Among 10 crystals that contain rubidium, one with a density of 7.83 g/cm³, within 0.10 g/cm³, was sought. Each candidate was calculated in turn with PBE in the unnamed plane-wave code. The mean atomic mass was available for all candidates before the search and is shown in the following table.

```
candidate           mean atomic mass (u)
RbBr (P6/mmm)                      82.69
RbBr (I4/mmm)                      82.69
Rb3Pt (Cu3Au type)                112.87
RbGa3Te2 (P4/mmm)                  91.64
RbK15Cl16 (Fm-3m)                  38.72
RbSi8 (Cmmm)                       34.46
RbTlSe (P4/nmm)                   122.94
RbBaSi2 (P6/mmm)                   69.74
RbW2 (P6/mmm)                     151.05
Rb3Ag (Cu3Au type)                 91.07
```

For crystals that contain rubidium, earlier results indicated that the density is mostly higher where the mean atomic mass is higher. This was used to pick candidates.

RbTlSe was taken as the first candidate. Its density was 5.49 g/cm³. Since the value was too low, RbW2 was calculated next, as its mean atomic mass of 151.05 u was higher. The result was 7.89 g/cm³. This was the crystal that had been looked for, and the search ended after two runs.